We screen 13 crystals of space group P-6m2 for a formation energy of -0.9833 eV/atom, within 0.0900 eV/atom, calculating one candidate after another with SevenNet-0 in SevenNet. The mean nearest-neighbour distance of each candidate is known from earlier calculations:

| candidate | mean nearest-neighbour distance (Å) |
|---|---|
| Na2LiSbO4 | 2.0881 |
| Nb6GePb | 2.8982 |
| TaW2N3 | 2.2016 |
| Zr3Hf | 3.1896 |
| Ti3TaCN3 | 2.0669 |
| Mn3Al3Co2 | 2.3934 |
| Al5Co3Ru2 | 2.5917 |
| YSc2AlO6 | 2.0330 |
| InNi2Sb | 2.5438 |
| TaNbN2 | 2.2328 |
| TaInSe2 | 2.7109 |
| Na2GaBC2 | 2.1583 |
| Mg5CdO6 | 2.0813 |

For crystals of space group P-6m2, earlier results show mean nearest-neighbour distances and formation energies rising together in most cases, and the choice of candidates follows this.

The formation energy of Zr3Hf, the first candidate, comes out as 0.0022 eV/atom. The value is above the target. A candidate with a smaller mean nearest-neighbour distance, Nb6GePb at 2.8982 Å, gives 0.0165 eV/atom. The result for Nb6GePb moved away from the target, against the rule of thumb, so the mean nearest-neighbour distance does not decide alone. The search continues. Since the value exceeds the target, InNi2Sb follows, with a smaller mean nearest-neighbour distance (2.5438 Å) and a result of -0.2228 eV/atom. Too high, so we move to a smaller mean nearest-neighbour distance: TaNbN2, with 2.2328 Å, gives -1.0085 eV/atom. This is within tolerance of the target, -0.9833 eV/atom, so this crystal is the one sought. The search took four runs.